**Which of the crystals that contain platinum has the wanted degree of spin polarisation near the Fermi level?**

Here the question is which of 10 crystals that contain platinum reaches a degree of spin polarisation near the Fermi level of 47.23 %, within 2.00 %. The candidates are calculated with RPBE in GPAW, one at a time. These calculations start from structures that had been relaxed with PBE, not with the method used for the values themselves. The following table lists the candidates together with their mean atomic mass, which is already known.

<table>
<tr><th>candidate</th><th>structure</th><th>mean atomic mass (u)</th></tr>
<tr><td>Fe2NiPt3</td><td>P2/m</td><td>126</td></tr>
<tr><td>Fe5Co3Pt2</td><td>R-3m</td><td>85</td></tr>
<tr><td>MnCoPd3Pt3</td><td>P-4m2</td><td>127</td></tr>
<tr><td>Fe2PtRu</td><td>P4/mmm</td><td>102</td></tr>
<tr><td>MnFePt2</td><td>I-4m2</td><td>125</td></tr>
<tr><td>Fe5Ni3Pt2</td><td>R-3m</td><td>85</td></tr>
<tr><td>Fe4Co3Pt</td><td>P4/mmm</td><td>74</td></tr>
<tr><td>Fe4PdPt3</td><td>Cmmm</td><td>114</td></tr>
<tr><td>CoCu2Pt</td><td>Cmmm</td><td>95</td></tr>
<tr><td>Fe2Co3Pt3</td><td>P-4m2</td><td>109</td></tr>
</table>

In earlier results for crystals that contain platinum, the mean atomic mass and the degree of spin polarisation near the Fermi level have mostly moved in opposite directions, so that a higher mean atomic mass usually means a lower degree of spin polarisation near the Fermi level. We follow this pattern when choosing the next candidate. The first candidate is Fe4Co3Pt, with a degree of spin polarisation near the Fermi level of 64.85 %. This is too high, so a crystal with a higher mean atomic mass comes next: CoCu2Pt, with 95 u. It gives 69.76 %. Contrary to the rule of thumb, CoCu2Pt takes us further from the target. This shows that the mean atomic mass is not the only thing that matters, and we go on. Since the result is too high, we chose Fe4PdPt3, whose mean atomic mass is higher at 114 u, and obtained 46.43 %. Since the result lies within the tolerance of the target, this is the crystal we were searching for.